Which of 9 crystals that contain platinum has a density of states near the Fermi level of 0.5 states/eV per atom, within 0.1 states/eV per atom? The density of states near the Fermi level is calculated for one candidate at a time, with PW91 in PySCF. The geometries were taken from an earlier relaxation with PBEsol.

The mean atomic mass of each candidate is already known and is listed below.

| candidate | structure | mean atomic mass (u) |
|---|---|---|
| Mn3Pt | Cu3Au type | 90.0 |
| Mn3Ni2PtSb3 | P3m1 | 93.6 |
| Pt2Sn3 | P6_3/mmc | 149.3 |
| Ni3Pt | Cu3Au type | 92.8 |
| PtTe | R-3m | 161.3 |
| PtSi | P2_13 | 111.6 |
| Cu3Pt | Cu3Au type | 96.4 |
| Fe3Pt | Cu3Au type | 90.7 |
| Pt2SiGe | Pmn2_1 | 122.7 |

Among crystals that contain platinum, a higher mean atomic mass has mostly been found together with a lower density of states near the Fermi level in earlier results, and the selection was guided accordingly.

The calculation for the first candidate, PtSi, yields 0.2 states/eV per atom. A crystal with a lower mean atomic mass is required, as the last value is too low. Cu3Pt, whose mean atomic mass is 96.4 u, yields 0.4 states/eV per atom. The target of 0.5 states/eV per atom is matched within the tolerance by this crystal, and the search was closed after two runs.